Calculations with r2SCAN, performed in VASP, are used to locate the pressure at which CO2 (P6_222) has a density of 3.064 g/cm³, within 0.007 g/cm³. Within this study, a crystal can be computed at 0, 3, 6, 9 and 12 GPa only.

The search begins at 6 GPa, where the result is 3.085 g/cm³. It is well established that pressure raises the density. As the current result was too high, the setting 0 GPa was the sensible next choice, and it returned 3.017 g/cm³.

The two latest results, joined by a straight line, suggest about 4.1 GPa. At 3 GPa, the closest available value, the calculation gives 3.051 g/cm³. The target of 3.064 g/cm³ lies between the results for 3 GPa and 6 GPa, two settings that sit next to each other, and both fall outside the tolerance. The better of them is 3 GPa, with 3.051 g/cm³. Were a setting between them available, linear interpolation indicates it would lie near 4.1 GPa.